Tuning the volume per atom of GaIn3Te2Se2 (F222) by strain along [001] under uniaxial stress

At which strain along [001] under uniaxial stress does the volume per atom of GaIn3Te2Se2 (F222) reach 29.795 Å³, within 0.040 Å³? Calculations with r2SCAN in VASP 6.6.1 answer this. Runs are available only at -2, -1, 0, +1 and +2 %.

The run at −2 % comes first and gives 29.632 Å³. It is known that stretching a crystal usually gives it more volume. The value so far being too low, 0 % was chosen next and gave 29.982 Å³. A linear estimate from the last two results puts the target near −1.1 %. The closest setting is −1 %, which gives 29.809 Å³. This meets the target of 29.795 Å³ within the tolerance, and the search stops after three runs.